## Setting the biaxial strain in the (001) plane to match a wanted minimum direct gap for ZrTiPb2O6 (I4mm)

At what biaxial strain in the (001) plane does ZrTiPb2O6 (I4mm) reach a minimum direct gap of 2.80 eV, to within 0.02 eV? To find out, we run SCAN calculations in VASP 6.6.1 at several settings. Structure relaxation was done in an earlier step, using PBEsol. The set of settings that can be run is fixed to -2, -1, 0, +1 and +2 %.

At 0 %, the first calculation comes out at 3.03 eV.

We are above the target, but one run does not give us a slope. At +1 %, the next run gives 2.92 eV.

From the last two runs, a linear estimate lands at about +2.1 %. The closest setting we have is +2 %. There the value is 2.80 eV.

This is within the tolerance of the target, so the search stops here.